In this section I try to find which of 10 point defects in crystals that contain selenium has a change in volume per atom of -1.41 % to within 0.10 %, calculating the change in volume per atom of one candidate after another with MACE-MPA-0 in MACE. From earlier calculations, the distance to the site's neighbours is available for every candidate, as shown in the following table.

```
candidate   crystal structure                                            defect  mean distance to neighbours (Å)
In2Cu2SeS3                 C2                        Ag-doped, cell of 32 atoms                            2.562
Cu3SbSe4                I-42m                         W-doped, cell of 32 atoms                            2.406
Ti5Se4                   I4/m                        Hf-doped, cell of 27 atoms                            2.754
ZnCdTeSe                 P3m1                        Ga-doped, cell of 32 atoms                            2.657
Cd6SeS5                 P-3m1                         P-doped, cell of 36 atoms                            2.714
SrCuSeF                P4/nmm                        Sb-doped, cell of 32 atoms                            2.548
ZnHgSe2                   R3m  14.3% Ga, −1% biaxial strain in the (0001) plane                            2.459
MnZn4Se5                  R3m                                            20% Br                            2.695
Cd3SeS2                Cmc2_1                                          5.56% Al                            2.390
Cd5Te3Se2               I-4m2                                            10% Sb                            3.077
```

The choice of candidates was guided by earlier results for point defects in crystals that contain selenium, which show that those with a larger distance to the site's neighbours mostly have a larger change in volume per atom as well.

The first calculation was done for Ga-doped ZnCdTeSe, and the result is 0.58 %.

Since the result is too high, I chose a crystal with a smaller distance to the site's neighbours next, namely Cd3SeS2 with 5.56% Al (2.390 Å), and it gives -1.34 %.

Since this result lies within the tolerance, this crystal is the one being looked for, and the search was complete after two runs.